The question now is at which strain along [0001] under uniaxial stress the effective hole mass of ScInCdO4 (R3m) reaches 2.33 mₑ, to within 0.01 mₑ. I answer it with r2SCAN calculations in the unnamed code. The crystal structures had been relaxed beforehand with a different method, PBE. I can only run the calculation at -1.5, 0, +1.5 and +3 %, so I will restrict the search to these settings.

Starting at +1.5 %, I find 2.25 mₑ. So far the result is too low, but one point alone does not show the direction. At 0 % I obtain 2.30 mₑ. A linear estimate based on the last two runs points to about -0.9 %. At -1.5 %, the nearest available setting, the result is 2.33 mₑ. The result lies within the tolerance of the target, so I am done after three runs.